## Selecting among crystals that contain indium by effective hole mass

The search asks which of 14 crystals that contain indium has an effective hole mass of 1.8 mₑ, within 0.1 mₑ. The effective hole mass is calculated with r2SCAN in VASP, one candidate at a time. The crystal structures used here had already been relaxed with PBEsol before these calculations were run. The table below shows the minimum direct gap of every candidate, as known from earlier calculations.

| candidate | structure | minimum direct gap (eV) |
|---|---|---|
| LaScInN3 | I4mm | 0.53 |
| Y3Sc2InN6 | Cm | 1.34 |
| InAlSb2 | P3m1 | 0.93 |
| In3AsP2 | Imm2 | 0.75 |
| ScAlInN3 | P2_1 | 3.16 |
| YSc3InN5 | R3m | 1.69 |
| AlInSbP | P3m1 | 0.45 |
| AlInS3 | P6_3/mmc | 1.84 |
| AlIn2AsP2 | I-4m2 | 1.42 |
| AlInSbP | P-4m2 | 0.55 |
| ScAlInN3 | P3m1 | 1.70 |
| Sc2InBN4 | Cm | 1.27 |
| GaInBi2O6 | P-6m2 | 2.32 |
| Al3InAs2P2 | R3m | 2.28 |

The choice of candidates followed a trend seen in earlier results for crystals that contain indium, where a larger minimum direct gap mostly comes with a larger effective hole mass.

The search begins with Sc2InBN4, and the calculation gives 1.2 mₑ. To bring the value up, the search turns to Al3InAs2P2, which has a larger minimum direct gap of 2.28 eV. Its result is 0.3 mₑ. With Al3InAs2P2, the result moved the wrong way despite the rule of thumb, so other factors besides the minimum direct gap play a part. The search is continued. Being below the target, this calls for a larger minimum direct gap. The next candidate is therefore ScAlInN3 (P2_1), whose minimum direct gap of 3.16 eV leads to 1.8 mₑ. With this the search ended, since this crystal meets the target of 1.8 mₑ, after three runs in total.